For 8 crystals of space group P-3m1 that contain nitrogen, the question is which one has a band gap of 0.733 eV, give or take 0.070 eV. The band gap of each candidate is calculated in turn with LDA in Quantum ESPRESSO. These calculations start from structures that had already been relaxed with PBEsol. The mean atomic mass is already known for every candidate and is listed below.

| candidate | mean atomic mass (u) |
|---|---|
| GaIn2N3 | 56.90 |
| Ta3Nb3C2N4 | 75.13 |
| Sc2GaN3 | 33.61 |
| Al2GaN3 | 27.62 |
| TiCrWN3 | 54.29 |
| Sc2AlN3 | 26.49 |
| NbMoN2 | 54.22 |
| Li2ZrN2 | 26.62 |

The choice of candidates follows a pattern seen in earlier results for crystals of space group P-3m1 that contain nitrogen: a higher mean atomic mass mostly comes with a smaller band gap.

1. Starting with GaIn2N3, the calculation gives 0.289 eV.
2. With the result too low, NbMoN2 follows, having a lower mean atomic mass of 54.22 u. It gives 0.000 eV.
3. This does not fit the rule of thumb: the result for NbMoN2 is further from the target, showing that mean atomic mass alone does not settle it. The search continues. With the result too low, Sc2GaN3 follows, having a lower mean atomic mass of 33.61 u. It gives 0.691 eV.

This crystal is the one that was looked for, found after three runs.